**Locating a prescribed density among crystals of three elements**

Among 16 crystals of three elements, a crystal is sought whose density lies within 0.20 g/cm³ of 11.85 g/cm³. The density is obtained candidate by candidate from rSCAN calculations in VASP. The table below gives the known mean atomic mass for every candidate.

```
candidate,structure,mean atomic mass (u)
MgZnAg2,Heusler,76
SiSnC2,P-4m2,43
Zn3SeS2,P3m1,57
Li2GaRh,F-43m,47
Zr7NbN8,C2/m,53
Ba4SrO5,I4/m,72
LaAlO3,P3m1,43
AlBN2,P-4m2,16
Al4CdO7,C2/c,28
HfPtSi,half-Heusler,134
SiGeSn2,R3m,85
CdPbS2,P3m1,96
RbCdSb,P4/nmm,107
BaCaS2,R-3m,60
LiAlO2,R-3m,16
Sn3PbTe4,Pm-3m,134
```

The choice among the candidates draws on earlier results for crystals of three elements, in which those with a higher mean atomic mass mostly also have a higher density.

The search started from RbCdSb, for which the calculated density is 5.10 g/cm³. The last result is too low, so a crystal with a higher mean atomic mass was taken next: HfPtSi, with a mean atomic mass of 134 u. It gave 11.98 g/cm³. This crystal meets the requirement, and the search is accordingly closed.